### Target band gap of SiS2 (I-42d): search over biaxial strain in the (001) plane

For SiS2 (I-42d), the biaxial strain in the (001) plane is to be found at which the band gap equals 2.757 eV to within 0.010 eV. The question is answered by calculations with PBE+D3(BJ), using CP2K 2026.2. No settings other than -4.5, -3, -1.5 and 0 % were considered in the calculations.

First, a run at 0 % is performed, giving 2.839 eV. A value that was too high was obtained in the first run, which used one of the two extreme settings. The remaining candidates all lay on one side, and -3 % was taken next. The result was 2.689 eV. The last two runs, joined by a straight line, place the target at about -1.6 %. At -1.5 %, the nearest setting available, 2.754 eV is obtained. The target 2.757 eV is thereby reached within the tolerance, and no further runs were made.

The runs are summarized in the following table in the order in which they were made.

| strain (%) | band gap (eV) |
|---|---|
| 0 | 2.839 |
| -3 | 2.689 |
| -1.5 | 2.754 |